Control of the density of La3AgGeS7 (P6_3) by the biaxial strain in the (0001) plane

Which biaxial strain in the (0001) plane gives La3AgGeS7 (P6_3) a density of 5.12 g/cm³, within 0.01 g/cm³? Runs with SevenNet-0+D3(BJ) in SevenNet settle the question. Calculations are available only at the following settings: -2, -1, 0, +1 and +2 %.

The first run, at +2 %, gives 4.95 g/cm³. It is known that stretching a crystal usually lowers its density. As the value is too low, the search moves to +1 % and obtains 5.01 g/cm³. The last two runs, joined by a straight line, meet the target at about −0.8 %. The run at −1 %, the nearest available, gives 5.11 g/cm³. With this value inside the tolerance, the search is complete after three runs.